Calculations with r2SCAN, carried out in GPAW 26.7.0 for one candidate after another, are used to find which of 9 films that contain sodium has an ionisation energy of 4.363 eV within 0.100 eV. The structures used here are those obtained from a preceding relaxation with PBEsol.

As a starting point, the band gap of each candidate is taken from earlier calculations and shown in the table.

```
candidate          crystal structure                     film  band gap (eV)
Na3Li2Zn5Sb5(100)                  –  11 Å, Li at the surface          0.362
NaInI2(010)                        –  12 Å, Na at the surface          1.619
NaI(110)                   rock salt                   11.3 Å          3.928
NaLiGa2Te4(100)                  I-4                   13.5 Å          1.839
NaBH4(001)                  P4_2/nmc                    8.7 Å          6.551
Na3YCl6(11-20)                   R-3                    3.5 Å          5.360
NaH(001)                   rock salt                   21.6 Å          3.809
K2NaF3(110)                        –  11 Å, Na at the surface          5.491
KNaH2(001)                         –  11 Å, Na at the surface          3.411
```

Among films that contain sodium, a larger band gap has mostly gone together with a higher ionisation energy in earlier results, and the search makes use of this.

1. The first candidate is NaLiGa2Te4(100), whose ionisation energy comes out at 5.543 eV.
2. Since the value exceeds the target, the search moves to Na3Li2Zn5Sb5(100), whose band gap of 0.362 eV is smaller. Its result is 4.294 eV.

That matches the target of 4.363 eV within the tolerance, so this is the crystal that was looked for.